The question addressed here is which of 12 crystals of three elements has a longitudinal speed of sound of 5.765 km/s, within 0.200 km/s. The longitudinal speed of sound is calculated with PET-OMat-S in UPET, one candidate at a time. Earlier calculations provide the mean nearest-neighbour distance for each candidate, as given in the following table.

| candidate | mean nearest-neighbour distance (Å) |
|---|---|
| ZrHfC (Pmn2_1) | 2.293 |
| Y2CN (R-3m) | 2.482 |
| MnCoB4 (Pmm2) | 1.871 |
| Si3Ge5Sn2 (Cm) | 2.473 |
| InB3N4 (P-43m) | 1.718 |
| Ta3WO8 (Cmmm) | 2.035 |
| Ni8Si5Ge3 (Pm) | 2.312 |
| In4CuPd (I422) | 2.826 |
| Nb3CN2 (P-6m2) | 2.249 |
| NbVC2 (Fd-3m) | 2.148 |
| Zn4BeSe5 (I-4m2) | 2.422 |
| Fe9CoPt2 (P4/mmm) | 2.518 |

In earlier results for crystals of three elements, the mean nearest-neighbour distance and the longitudinal speed of sound mostly move in opposite directions: a larger mean nearest-neighbour distance goes with a lower longitudinal speed of sound. This is used to select candidates.

The first candidate is In4CuPd, whose longitudinal speed of sound comes out as 3.141 km/s.

This is too low, so a crystal with a smaller mean nearest-neighbour distance is taken next: Zn4BeSe5, whose mean nearest-neighbour distance is 2.422 Å. It gives 4.479 km/s.

A straight line through the last two results puts the target at a mean nearest-neighbour distance of about 2.034 Å. Ta3WO8 comes nearest among those left, at 2.035 Å. It gives 5.973 km/s.

A straight line through the last two results puts the target at a mean nearest-neighbour distance of about 2.089 Å. Of those left, NbVC2 comes nearest (2.148 Å), and it gives 8.634 km/s.

For NbVC2, the result deviates further from the target, which the rule of thumb does not predict. Factors other than the mean nearest-neighbour distance evidently contribute, and the search continues. With the value too high, Ni8Si5Ge3 is chosen next for its larger mean nearest-neighbour distance of 2.312 Å. Its result is 5.814 km/s.

This crystal is the one looked for, and no further candidates need to be examined.